Search of crystals of space group P-3m1 for a target mean nearest-neighbour distance

This memo records a search among 17 crystals of space group P-3m1 for a mean nearest-neighbour distance of 2.2979 Å within 0.0300 Å, calculating one candidate at a time with r2SCAN in VASP 6.6.1. For guidance, the already known mean atomic mass of the candidates is tabulated below.

| candidate | mean atomic mass (u) |
|---|---|
| MnCdS2 | 57.87 |
| GaAuS2 | 82.70 |
| Ag3Bi2SbO6 | 79.94 |
| AuPd | 151.69 |
| Mg3As2 | 44.55 |
| AlIn2Ni3 | 72.12 |
| Si2Sn | 58.29 |
| Sr3Sc2ZrO9 | 39.20 |
| Al2Ru | 51.68 |
| Y2SeO2 | 57.76 |
| Ti8Mo4CN3 | 51.30 |
| In3Ag2 | 112.04 |
| TaNbN2 | 75.47 |
| Ti3Nb3C4 | 47.04 |
| Zr2P2S | 55.29 |
| Mg3Bi2 | 98.17 |
| Rb2ZrF6 | 41.79 |

Guide for crystals of space group P-3m1: a higher mean atomic mass mostly means a larger mean nearest-neighbour distance, according to earlier results. GaAuS2 is calculated first. Its mean nearest-neighbour distance is 2.5600 Å. The result is above the target, so the next candidate has a lower mean atomic mass: Ti8Mo4CN3, at 51.30 u. It gives 2.2829 Å. This crystal is the one sought. The search is complete.